Which of these 12 crystals of space group I-4 has a band gap of 1.0 eV, to within 0.1 eV? To find out, we calculate the band gap for one candidate at a time, using PBEsol in VASP 6.6.1.

The following table gives one value per candidate: its mean nearest-neighbour distance, as found in earlier calculations.

| candidate | mean nearest-neighbour distance (Å) |
|---|---|
| BaCdWMoO8 | 1.91 |
| MgAg2SiSe4 | 2.41 |
| AlInAg2Se4 | 2.48 |
| Ga4As2PN | 2.15 |
| LaScAlBiO6 | 2.02 |
| SrZrHfPbO6 | 2.18 |
| Na2AlBS4 | 2.19 |
| Cd2SiGeP4 | 2.34 |
| ZrGe5Pb4 | 2.69 |
| CaIn2Te4 | 2.85 |
| MnGaCu2Se4 | 2.39 |
| SiGeSn2O8 | 1.79 |

When we choose among the candidates, a pattern from earlier results helps. In crystals of space group I-4, those with a larger mean nearest-neighbour distance mostly have a smaller band gap.

To begin, we calculate SiGeSn2O8 and obtain a band gap of 1.6 eV.

The result is above the target. Moving to a larger mean nearest-neighbour distance leads to BaCdWMoO8, whose mean nearest-neighbour distance is 1.91 Å. The calculation gives 2.6 eV.

Here the rule of thumb fails: BaCdWMoO8 takes us away from the target. The mean nearest-neighbour distance is a useful guide, but not the only thing that counts. We go on to the next step. Since the value exceeds the target, the next candidate should have a larger mean nearest-neighbour distance. The calculation for Cd2SiGeP4, whose mean nearest-neighbour distance is 2.34 Å, gives 1.3 eV.

A straight line through the last two results puts the target at a mean nearest-neighbour distance of about 2.44 Å. Of the candidates left, MgAg2SiSe4 comes nearest, with 2.41 Å, and it gives 1.0 eV.

This lies close enough to 1.0 eV, so the search ends with this crystal after four runs.